We look for the biaxial strain in its plane that brings the ionisation energy of HfSe2 (single layer) to 5.83 eV, with a tolerance of 0.01 eV. The calculations use PBE as implemented in CP2K 2026.2. The calculations are limited to a fixed set of settings, namely -0.8, 0, +0.8 and +1.6 %.

We start at 0 %, which gives 5.75 eV.

The value is below the target. One run alone cannot tell us the direction, so we try +0.8 % next and obtain 5.83 eV. The result falls within the tolerance, which completes the search in two runs.